**Setting the lattice parameter a of Cr3GaO (Pm-3m) by varying the pressure**

Calculations with vdW-DF-cx in SIESTA are used to find a pressure for Cr3GaO (Pm-3m). At that setting, the lattice parameter a should equal 3.732 Å within 0.003 Å. Runs are possible at 0, 5, 10 and 15 GPa, and at no other setting.

The first setting is 0 GPa. It gives 3.799 Å. The current value is too high. We recall that pressure usually shortens the lattice parameters. This points to 5 GPa as the next setting, and the calculation gives 3.774 Å.

The last two runs define a straight line. It meets the target at roughly 13.4 GPa. The closest setting available is 15 GPa, with a result of 3.730 Å. The result is close enough to 3.732 Å. The search is complete after three runs.